## Selecting among crystals that contain cadmium a crystal with a prescribed effective electron mass

From 9 crystals that contain cadmium, a crystal is to be identified whose effective electron mass is 0.21 mₑ, within 0.01 mₑ. The effective electron mass is obtained one candidate at a time from rSCAN calculations in GPAW 26.7.0. The crystal structures had been relaxed with PBEsol before these calculations.

For each candidate, the band gap has already been calculated. The values are as follows.

| candidate | structure | band gap (eV) |
|---|---|---|
| ZnIn4CdO8 | F-43m | 1.670 |
| MgZnCd2Te4 | Pmm2 | 1.720 |
| ZnGa4CdO8 | F-43m | 2.580 |
| MgCdTe2 | P-4m2 | 2.025 |
| ZnAl4CdO8 | F-43m | 3.861 |
| MgZnCd2Te4 | P3m1 | 1.524 |
| ZnCdTe2 | P-4m2 | 1.412 |
| BeCdSeS | P3m1 | 2.397 |
| CdSe | zinc blende | 1.027 |

The choice is guided by earlier results for crystals that contain cadmium: where the band gap is larger, the effective electron mass is mostly larger as well. The first candidate is ZnAl4CdO8, whose effective electron mass comes out as 0.35 mₑ. To lower the result, the search moves to a smaller band gap: BeCdSeS, with 2.397 eV, gives 0.21 mₑ. This lies within the tolerance, and the crystal is accordingly the one sought.